# Finding a crystal with a chosen shear modulus among crystals of space group C2/m

The question is which of 11 crystals of space group C2/m has a shear modulus of 98.30 GPa, within 3.00 GPa. The shear modulus is calculated for one candidate at a time with SevenNet-l3i5 in SevenNet 0.13.0. The volume per atom of every candidate is known from earlier calculations. It is listed below.

```
candidate,volume per atom (Å³)
Sc5Al2P7,18.1
HfMoN2,11.2
MnFe6,10.8
Sc5Al2As7,20.1
TiO2,12.2
EuGaO3,14.5
LuZrPt4,18.2
ZnSiO3,9.8
Sc5Al2N7,10.7
FeRu,12.3
HfSi3S8,19.1
```

This search draws on earlier results for crystals of space group C2/m. In those, the shear modulus was mostly lower when the volume per atom was larger. The next candidate is chosen accordingly.

First, HfSi3S8 is calculated. It gives 36.91 GPa.

The value is too low. The search moves to a smaller volume per atom. For TiO2, with 12.2 Å³, the result is 56.62 GPa.

The result falls short. Next comes Sc5Al2N7, with a smaller volume per atom of 10.7 Å³. The calculation gives 135.20 GPa.

If the last two results are joined by a straight line, the target corresponds to a volume per atom of roughly 11.4 Å³. Among those not yet calculated, HfMoN2 (11.2 Å³) is nearest, and the result is 71.49 GPa.

A result that is too low calls for a smaller volume per atom. The candidate MnFe6 has 10.8 Å³. It yields 95.47 GPa.

The crystal matches the target within the tolerance. No further candidates are needed.